The question here is which biaxial strain in the (001) plane brings the volume per atom of WMoSi2Ge2 (Amm2) to 14.7 Å³ within 0.1 Å³. It is answered with r2SCAN calculations in the unnamed code. The choice is limited to 0, +1, +2 and +3 %, because runs were possible only at these settings.

Starting at 0 % gives a value of 14.2 Å³.

Up to this point the value was too low. It is known that stretching a crystal usually gives it more volume, so the search moved to +1 % and obtained 14.4 Å³.

The value approached the target but did not reach it, so +2 % is tried next and gives 14.7 Å³.

This is within the tolerance, so the search ended after three runs.